Which of the 10 crystals of 5 elements has a band gap of 1.105 eV, give or take 0.200 eV? I checked one candidate at a time with G0W0@PBE calculations in VASP. All structures had been relaxed beforehand with PBE.

The mean atomic mass was already known for every candidate, as listed below.

| candidate | mean atomic mass (u) |
|---|---|
| ScAlGaInS6 (R3) | 44.88 |
| LaYAlGaO6 (R3) | 42.05 |
| Ti2PdPtSiGe (Pmm2) | 82.99 |
| NaZrTiBiO6 (Cm) | 46.71 |
| YScSiGeO7 (P1) | 31.51 |
| KScHfSnO6 (Pm) | 47.72 |
| ScAlGaInN4 (Pm) | 39.06 |
| HfSiGe2N4O2 (P1) | 43.99 |
| NaBe2BO3F2 (R32) | 15.31 |
| KPbCO3F (P-6m2) | 46.47 |

The guide here was a trend from earlier results for crystals of 5 elements, in which a higher mean atomic mass mostly comes with a smaller band gap. First up was ScAlGaInN4, with a result of 2.813 eV. Since the result was too high, I moved to a crystal with a higher mean atomic mass, KScHfSnO6 (47.72 u), and got 4.090 eV. That moved away from the target. So for KScHfSnO6 the mean atomic mass alone doesn't decide it. To bring the value down, I chose Ti2PdPtSiGe, with a higher mean atomic mass of 82.99 u, and it gave 1.073 eV. That puts it within the tolerance, so I stopped the search with this crystal.